The aim is to find, among 12 crystals of space group P3m1, a crystal whose effective hole mass comes to 0.853 mₑ within 0.020 mₑ. The effective hole mass of one candidate at a time is calculated with LDA in FLEUR MaX-R8.1. Structural relaxation was done in a separate, earlier step with PBEsol, and the values here were computed on the resulting structures. Values of the band gap for all candidates, taken from earlier calculations, appear in the following table.

```
candidate     band gap (eV)
LuScO3                 3.48
MgHgS2                 0.63
MgZn2CdSe2S2           1.20
YAlO3                  2.85
YAlInN3                1.49
LaAlInN3               0.52
ScAlGaN3               1.25
Al3SbAs2               0.55
Al3GaAs2P2             1.22
Zn2BeS3                2.64
ScAlInN3               1.58
MgZnSe2                1.46
```

Among crystals of space group P3m1, earlier results indicate that a larger band gap mostly goes with a larger effective hole mass, so the search was steered by the band gap of each candidate.

Calculating YAlInN3 first yields an effective hole mass of 0.682 mₑ. Being below the target, this calls for a larger band gap. The next candidate is therefore Zn2BeS3, whose band gap of 2.64 eV leads to 0.423 mₑ. Contrary to the rule of thumb, Zn2BeS3 took the value further from the target. The band gap evidently does not decide the outcome by itself, and the search goes on. Since the value lies below the target, the search moves to a larger band gap and takes LuScO3 (3.48 eV), which yields 0.845 mₑ. This crystal is therefore the one the search was looking for, found after three runs.